## Setting the mean nearest-neighbour distance of Cu6SbAsS8 (Pm) with the biaxial strain in the (100) plane: a worked example

Which biaxial strain in the (100) plane gives Cu6SbAsS8 (Pm) a mean nearest-neighbour distance of 2.2737 Å? We accept any result within 0.0020 Å. To find out, we run PET-OMAD-S calculations in UPET. Only the following settings can be chosen for a run: -2.4, -1.2, 0, +1.2 and +2.4 %.

We begin at 0 %. The first run gives 2.2642 Å. The current value is too low. Here the physics helps, since stretching a crystal usually moves its atoms apart. The next setting is therefore +1.2 %. It gives 2.2739 Å. This result is within the tolerance. No more runs are needed. If we interpolate between the runs, we can go one step further. Exactly 2.2737 Å would be reached near +1.18 %.